# Screening of crystals that contain molybdenum for a target mean nearest-neighbour distance

Calculations with PBEsol in VASP are used to find, among 13 crystals that contain molybdenum, a crystal whose mean nearest-neighbour distance equals 2.6481 Å to within 0.0300 Å. Only one candidate is calculated at a time. The mean atomic mass of each candidate is already known and is listed in the following table.

```
candidate           mean atomic mass (u)
CrMo2SiN4 (P-6m2)                     41
Al10CoMo (R-3)                        35
WMoSi4 (P4/nmm)                       65
NbMo (Cmmm)                           94
Sr2FeMoSe6 (Fm-3m)                    80
NbWMo2 (P2/m)                        117
Zr2HfMoF12 (R-3m)                     43
NiRuMo6 (Pm-3)                        92
CrMoB2 (I-4m2)                        42
CsLaMoO5 (P4/nmm)                     56
PtWMo2 (Amm2)                        143
Ta3Mo2C5 (Immm)                       79
NbCo2Mo (P4mm)                        77
```

In earlier results for crystals that contain molybdenum, the mean atomic mass and the mean nearest-neighbour distance mostly increase together. This relation, limited to crystals that contain molybdenum, served as a guide in the search. For CsLaMoO5, the first candidate, the mean nearest-neighbour distance is calculated to be 2.0679 Å. This result is too low, so a crystal with a higher mean atomic mass is taken next: NbWMo2, with a mean atomic mass of 117 u. It gives 2.7331 Å. This result is too high, so a crystal with a lower mean atomic mass is taken next: NbMo, with a mean atomic mass of 94 u. It gives 2.7527 Å. Against the expected tendency, NbMo gives a value further from the target, so the mean atomic mass cannot be the sole criterion. Further calculations are performed. A crystal with a lower mean atomic mass is required because the result lies above the target. Sr2FeMoSe6, with a mean atomic mass of 80 u, is calculated next and gives 2.6377 Å. This crystal is thus the one sought, and no further candidates were calculated. In total, four runs were made.